Aim: the biaxial strain in the (100) plane that brings the mean nearest-neighbour distance of CrAgO2 (C2/m) to 1.988 Å, within 0.001 Å. Method: PBEsol in VASP 6.6.1. I can run the calculations only at the following settings: -3, -2, -1 and 0 %.

Run 1 is at 0 %. It gives 2.003 Å. The result so far is too high. Since stretching a crystal usually moves its atoms apart, I move to −2 %, which gives 1.988 Å. The run at −2 %, with 1.988 Å, meets the target of 1.988 Å. The search is finished after two runs.